The aim was to find the pressure at which the lattice parameter c of Si2GeSn3N8 (Cm) reached 5.85 Å, within 0.01 Å. This was done with LDA calculations in CP2K. The calculations were restricted to the settings 0, 2.5, 5 and 10 GPa, and no other values were accessible.

The first value obtained, at 0 GPa, was 5.93 Å. Because pressure usually shortens the lattice parameters, and the value obtained so far was too high, the appropriate next setting was 5 GPa. It gave 5.89 Å. A straight line through the last two runs reached the target at about 10.0 GPa. The nearest available setting was 10 GPa, which gave 5.85 Å. That value was close enough to 5.85 Å, and no further runs were made. In total the search took three runs.